# Strain along [0001] under uniaxial stress required for a target mean nearest-neighbour distance in NbN (NiAs type)

At which strain along [0001] under uniaxial stress does the mean nearest-neighbour distance of NbN (NiAs type) come to 2.234 Å, to within 0.001 Å? Calculations with r2SCAN in VASP 6.6.1 are used to find out. Only the settings -1, 0, +1 and +2 % can be run.

The first run, at 0 %, gives 2.228 Å. The last value is too low. Because stretching a crystal usually moves its atoms apart, the search moves to +2 %. The result there is 2.241 Å. The linear estimate is +0.9 %. The next run is therefore at +1 %, and it gives 2.234 Å. This meets the target of 2.234 Å within the tolerance, and the search stops here.

For reference, the runs are tabulated below in the order in which they were carried out.

```
strain (%)  mean nearest-neighbour distance (Å)
0                                         2.228
2                                         2.241
1                                         2.234
```